Consider CoPt3Si3Ge (Pm). Calculations with PBE in VASP are used to find the pressure at which its mean nearest-neighbour distance equals 2.396 Å, to within 0.001 Å. Runs are available only at 0, 2, 4 and 8 GPa, and no intermediate settings may be used.

Starting at 0 GPa, we find 2.403 Å. At this stage the value is too high. It is known that pressure usually brings the atoms closer together, and so the setting 2 GPa should bring the value closer to the target. The run gives 2.396 Å. The result is within the tolerance of the target, so we stop here, having made two runs.